## A search among point defects in crystals that contain boron for a wanted substitution energy

Among 8 point defects in crystals that contain boron, which one has a substitution energy of 1.019 eV, within 0.100 eV? To answer this, we calculate the substitution energy with r2SCAN+SOC in the unnamed code, one candidate after another. We begin with known results. Earlier calculations provide the distance to the site's neighbours of each candidate, as listed below.

| candidate | crystal structure | defect | mean distance to neighbours (Å) |
|---|---|---|---|
| BN | wurtzite | As-doped, cell of 72 atoms | 1.910 |
| ZrB2 | P6/mmm | V-doped, cell of 24 atoms | 2.484 |
| VMoB4 | Pmmm | W-doped, cell of 24 atoms | 2.374 |
| W2B | I4/mcm | Al-doped, cell of 24 atoms | 2.461 |
| YB4 | P4/mbm | Ga-doped, cell of 40 atoms | 1.967 |
| NbB2 | P6/mmm | V-doped, cell of 54 atoms | 2.405 |
| HfB2 | P6/mmm | Ta-doped, cell of 24 atoms | 2.486 |
| VB2 | P6/mmm | W-doped, cell of 24 atoms | 2.330 |

Earlier results suggest a rule that holds for point defects in crystals that contain boron. Where the distance to the site's neighbours is larger, the substitution energy is mostly lower. We follow this rule in choosing candidates. A first calculation, for As-doped BN, gives a substitution energy of 12.610 eV. Too high. We move to a larger distance to the site's neighbours and select Ta-doped HfB2, with 2.486 Å. There the value is 1.069 eV. The search is complete after two runs. This is the crystal sought.